The aim is to find, among 11 films that contain silicon, one with an electron affinity of 3.35 eV to within 0.09 eV. I compute the electron affinity for one candidate at a time using WC in SIESTA 5.4.2. Earlier calculations give the band gap for each candidate, as summarised below.

```
candidate,crystal structure,film,band gap (eV)
SiGe(110),zinc blende,"9.9 Å, H-capped",1.089
SnSiO4(010),Cmmm,9.7 Å,0.998
Si3Cl(111),–,"10 Å, H-capped, Cl at the surface",0.860
Si3Sn(100),Pmn2_1,"6.0 Å, H-capped",1.378
Si3N4(0001),P6_3/m,4.4 Å,1.130
Si3H(111),–,"10 Å, H-capped, H at the surface",1.051
Y2Si3N4O3(100),P-42_1m,11.5 Å,1.622
Si7C(11-20),P3m1,9.1 Å,0.437
SiGe2Sn(11-20),R3m,"8.2 Å, H-capped",1.037
Si3F(111),–,"10 Å, H-capped, F at the surface",0.832
Si3Br(111),–,"10 Å, H-capped, Br at the surface",0.793
```

For films that contain silicon, earlier results indicate that the electron affinity is mostly smaller where the band gap is larger. This guides my choice.

For the first candidate, Si7C(11-20), the calculation gives 4.39 eV.

Since the value is too high, the next candidate should have a larger band gap. I take Si3Br(111) (0.793 eV), which yields 4.37 eV.

The value lies above the target, so I select SiGe(110), with a larger band gap of 1.089 eV. I find 3.41 eV.

The value agrees with 3.35 eV within the tolerance, so this crystal is the answer to the search.